### The isotropic strain at which PbS (rock salt) reaches a target shortest interatomic distance

We look for the isotropic strain at which the shortest interatomic distance of PbS (rock salt) reaches 3.049 Å within 0.006 Å, and answer this with PBE calculations in the unnamed code. Calculations are possible at -3, -2.5, -1, -0.5, 0, +1 and +1.5 % and at no intermediate or further settings.

At 0 %, the first run yields 3.004 Å. The current result is too low. It is known that stretching the lattice lengthens the bonds. The search accordingly steps to +1 %, where the value becomes 3.034 Å. A linear estimate from the last two runs places the target near +1.50 %. We run at +1.5 %, the closest setting available, and obtain 3.050 Å. With this value inside the tolerance, no further run is needed.